Which of 10 films that contain phosphorus has a minimum direct gap of 0.5 eV, within 0.1 eV? I calculate the minimum direct gap with r2SCAN in the unnamed code, one candidate at a time. From earlier calculations I already know the mean nearest-neighbour distance of every candidate:

| candidate | crystal structure | film | mean nearest-neighbour distance (Å) |
|---|---|---|---|
| AlGaInP3(010) | Imm2 | 4.0 Å | 2.32 |
| Sr2ZnBiP(010) | P2_1/m | 6.7 Å | 2.67 |
| LaZnPO(100) | P4/nmm | 10.0 Å | 2.35 |
| Ga2In3As3P2(11-20) | R3m | 4.1 Å | 2.42 |
| AlGa2In2P5(010) | Cm | 6.0 Å | 2.38 |
| CsCd4P3(11-20) | R-3m | 6.5 Å | 2.69 |
| AlGa3As2P2(010) | Cm | 7.9 Å | 2.36 |
| Al2GaAsP2(010) | Imm2 | 5.9 Å | 2.36 |
| AlP(10-10) | wurtzite | 13.4 Å | 2.33 |
| Sr2Au2AsP(11-20) | P-6m2 | 8.8 Å | 2.66 |

To pick candidates, I rely on what earlier results show for films that contain phosphorus: those with a larger mean nearest-neighbour distance mostly have a smaller minimum direct gap. I start with AlP(10-10). The calculation gives 2.3 eV. The result is above the target. I therefore choose CsCd4P3(11-20), with a larger mean nearest-neighbour distance of 2.69 Å, and get 0.5 eV. I have found my crystal. CsCd4P3(11-20) comes to 0.5 eV, after two runs in total.